### Finding the strain along [001] under uniaxial stress that sets the density of TaNbN2 (Cm)

Which strain along [001] under uniaxial stress brings the density of TaNbN2 (Cm) to 11.25 g/cm³ within 0.01 g/cm³? Runs with LDA in VASP 6.6.1 answer this. We can only run the calculations at -1.2, 0, +1.2 and +2.4 %.

We start at -1.2 %. The result is 11.38 g/cm³.

The value so far is too high. Since stretching a crystal usually lowers its density, the next setting is +1.2 %. It gives 11.25 g/cm³.

The value is close enough. The search ends after two runs.